## Searching among crystals of two elements for a given bulk modulus

The search concerns 12 crystals of two elements, and the goal is a bulk modulus of 82.00 GPa, within 9.00 GPa. With PBE in GPAW 26.7.0, the candidates are calculated one at a time. Values of the volume per atom, known from earlier calculations, are available for all candidates and are gathered below.

| candidate | volume per atom (Å³) |
|---|---|
| InSe (rock salt) | 25.8 |
| SiSn2 (P3m1) | 30.6 |
| SnC (wurtzite) | 16.3 |
| WMo2 (I4/mmm) | 15.9 |
| AlIn3 (Cu3Au type) | 24.9 |
| ZnTe (rock salt) | 23.9 |
| PtSi (CsCl type) | 14.6 |
| LuIn3 (Cu3Au type) | 24.4 |
| Ti2Co (antifluorite) | 16.2 |
| ZnCu (CsCl type) | 13.1 |
| TaB2 (P6/mmm) | 9.2 |
| Si2Ge (P-3m1) | 21.5 |

Within crystals of two elements, earlier results show the bulk modulus mostly falling as the volume per atom rises, so that a larger volume per atom points to a lower bulk modulus. This guides the selection.

1. For SiSn2, the first candidate, the calculation gives 47.52 GPa.
2. The result lies below the target. The next candidate therefore has a smaller volume per atom, namely InSe at 25.8 Å³, and gives 50.54 GPa.
3. Below the target as it is, this result calls for a crystal with a smaller volume per atom. The choice falls on ZnTe, with 23.9 Å³, which gives 55.28 GPa.
4. Drawing a straight line through the last two points, one expects the target at a volume per atom of roughly 13.2 Å³. The nearest remaining crystal is ZnCu, with 13.1 Å³, which yields 114.74 GPa.
5. A linear estimate from the two latest results places the target near a volume per atom of 19.0 Å³. Among the remaining candidates, Si2Ge (21.5 Å³) is closest, and its result is 79.23 GPa.

The crystal sought is therefore this one, found within the tolerance of the target after five runs.